This search aimed to find, among 15 crystals that contain aluminium, one whose band gap came within 0.2 eV of 1.9 eV. Each candidate was calculated in turn with HSE03 using VASP 6.6.1. The structures used here had previously been relaxed with PBEsol.

Each candidate's mean atomic mass was available in advance and is shown in the table below.

| candidate | mean atomic mass (u) |
|---|---|
| Sc3AlO6 (R3) | 26 |
| ScAlGaIn3N6 (Cm) | 48 |
| ScAlB2N4 (P3m1) | 19 |
| Hf4AlN3 (P6_3/mmc) | 98 |
| ScAl2GaN4 (P3m1) | 28 |
| AlInCu2O4 (P2/m) | 42 |
| ScAlO3 (R3c) | 24 |
| Al3Sb2P (Imm2) | 59 |
| ScAlGaN3 (I4mm) | 31 |
| Sc3AlN4 (R-3m) | 27 |
| ScAlIn2O6 (R3) | 40 |
| AlGa2SbN4 (P-4m2) | 43 |
| AlInSbN (P3m1) | 69 |
| Al7SbAs5P (R3m) | 51 |
| ScAlTeC (R3m) | 53 |

Among crystals that contain aluminium, earlier results had shown that a higher mean atomic mass was mostly accompanied by a smaller band gap. I used this to choose the next candidate.

Starting with ScAlB2N4, the band gap was found to be 2.9 eV. This was too high, so a crystal with a higher mean atomic mass was tried next: ScAl2GaN4, with a mean atomic mass of 28 u. It gave 4.0 eV. Contrary to the rule of thumb, ScAl2GaN4 moved the result away from the target. The mean atomic mass evidently did not decide the outcome on its own, and the search went on. To bring the value down, the search moved to a higher mean atomic mass: ScAlGaIn3N6, with 48 u, gave 1.9 eV. The search therefore ended with this crystal, which came within the tolerance of the target.